Candidates: 11 crystals that contain palladium. Wanted: a maximum zone-centre phonon frequency without LO shift of 177 cm⁻¹, tolerance 10 cm⁻¹. The maximum zone-centre phonon frequency without LO shift is computed candidate by candidate with PET-OMAD-S in UPET 0.3.1. Candidates and their known mean atomic mass:

| candidate | mean atomic mass (u) |
|---|---|
| NaPdPSe4 (I4/mcm) | 68.0 |
| ZrTiPd2Si4 (Pm) | 58.0 |
| Al2CuPd (P-3m1) | 56.0 |
| TiPd2PtGe2 (P2/m) | 100.2 |
| MgAgPdSn (F-43m) | 89.3 |
| TiPdSi (Pnma) | 60.8 |
| TaPdGe (P4/nmm) | 120.0 |
| ZrPd2Si2 (I4/mmm) | 72.0 |
| Ga2PdSi2 (P-3m1) | 60.4 |
| LiPd3 (Cu3Au type) | 81.5 |
| AuPdPb8 (C222) | 196.1 |

Earlier results for crystals that contain palladium show a trend. Those with a higher mean atomic mass mostly have a lower maximum zone-centre phonon frequency without LO shift. This guides the choice of the next candidate.

Starting candidate: LiPd3, with 366 cm⁻¹. The value is too high, so the search moves to a higher mean atomic mass. TaPdGe has 120.0 u, and its result is 229 cm⁻¹. Too high. So the next pick has a higher mean atomic mass. AuPdPb8, with 196.1 u, gives 127 cm⁻¹. Search ended without a match. From the results so far and the search rule, the wanted crystal should have a mean atomic mass between 120.0 u and 196.1 u. No untried candidate has a mean atomic mass in that range. Closest result: AuPdPb8, at 127 cm⁻¹.